Target: a lattice parameter b of 5.523 Å (tolerance 0.010 Å) for Al8Co3Ni2Cu3 (Pmm2), adjusted through the pressure. Method: SevenNet-0, SevenNet 0.13.0. Within this data set, the setting takes the values 0, 5, 10 and 20 GPa only.

At 0 GPa, the first calculation yields 5.751 Å.

It is known that pressure usually shortens the lattice parameters. As the value so far is too high, the next run used 5 GPa and yielded 5.679 Å.

From a straight line through the previous two runs, the target is expected at about 15.8 GPa. The next run was therefore made at 20 GPa and gives 5.525 Å.

This meets the target within the tolerance, so the search terminates.